Can one of 9 crystals with the cubic perovskite structure reach a formation energy of -3.490 eV/atom? A match within 0.080 eV/atom counts. We test candidates one after another with MS2, run in VASP.

Past calculations have worked out the volume per atom for each of these crystals. The table below collects them.

| candidate | volume per atom (Å³) |
|---|---|
| CsCdBr3 | 34.1 |
| PbTiO3 | 12.1 |
| NaNbO3 | 12.7 |
| LaAlO3 | 10.7 |
| YAlO3 | 9.9 |
| CsCdI3 | 42.3 |
| BaMoO3 | 13.1 |
| CsCdF3 | 18.1 |
| CsCdCl3 | 29.2 |

Among crystals with the cubic perovskite structure, a larger volume per atom mostly goes with a higher formation energy, according to earlier results. The search uses this to pick the next candidate. The first candidate is CsCdF3. Its formation energy comes out at -2.449 eV/atom. The result is above the target. We turn to a crystal with a smaller volume per atom: LaAlO3, at 10.7 Å³. Its result is -3.552 eV/atom. The result is within the tolerance of the target value. This crystal is the answer.